### Finding a target effective hole mass among crystals of space group Pm

Question for this entry: which of the 9 crystals of space group Pm reaches an effective hole mass of 0.714 mₑ (within 0.030 mₑ)? Each candidate gets its own r2SCAN calculation in VASP 6.6.1.

Here is the band gap of each candidate, as known from earlier work:

```
candidate,band gap (eV)
LaLu2YO6,4.1
Al3InAs2P2,1.8
Mg3Zn4CdO8,1.9
MgZn3Cd4Te5Se3,1.2
AlGaB2N4,4.4
MgZn3S4,3.0
AlIn7N8,0.4
Zn4Cd4Te5Se3,1.0
Al6SbAs2P3,0.9
```

Among crystals of space group Pm, a larger band gap has mostly gone with a larger effective hole mass in earlier results, so I let that guide the choice.

I started with LaLu2YO6 and got 1.189 mₑ.

Too high. I moved to Al3InAs2P2, whose band gap is smaller (1.8 eV), and got 0.295 mₑ.

The last two results point, along a straight line, to a band gap near 2.9 eV. I ran MgZn3S4, whose band gap is 3.0 eV, and got 0.508 mₑ.

The search turns up nothing further. What I have so far, together with the rule behind the search, places the wanted band gap between 3.0 eV and 4.1 eV. I have no untried candidate in that range. My closest result remains 0.508 mₑ, for MgZn3S4.